### Adjusting biaxial strain in the (0001) plane to reach a specified band gap in Ag3AsS3 (R3c)

At which biaxial strain in the (0001) plane does the band gap of Ag3AsS3 (R3c) reach 1.017 eV, within 0.010 eV? Calculations with PBE in VASP are used to find it. The choice of setting is restricted to -3.6, -2.4, -1.2 and 0 %.

Run 1, at 0 %: 1.166 eV. The value from the first run, taken at a range limit, exceeds the target. The search continues on the one open side with -1.2 %, which gives 1.097 eV.

A linear estimate from the last two runs puts the target near -2.6 %. The next run is at -2.4 %, the closest setting available, and gives 1.012 eV. This matches the target within tolerance. Three runs in total.